Finding the biaxial strain in the (001) plane that gives NbAl2Ni (I-4m2) a chosen volume per atom

For NbAl2Ni (I-4m2), the volume per atom should reach 14.40 Å³, within 0.03 Å³. The task is to find the biaxial strain in the (001) plane at which this happens. Each run is a PBEsol calculation in the unnamed code. We were limited to runs at -1.5, 0, +1.5 and +3 %.

The first calculation is at +1.5 %. The result is 14.59 Å³.

So far the result is too high. Since stretching a crystal usually gives it more volume, the next setting should be -1.5 %. The run with -1.5 % gives 14.23 Å³.

Following a straight line through the last two points, the target lies near -0.1 %. The next run is therefore at 0 %. It gives 14.41 Å³.

This value is close enough to 14.40 Å³. No further runs are needed.

The table below lists all runs described above, in the order they were made.

| strain (%) | volume per atom (Å³) |
|---|---|
| 1.5 | 14.59 |
| -1.5 | 14.23 |
| 0 | 14.41 |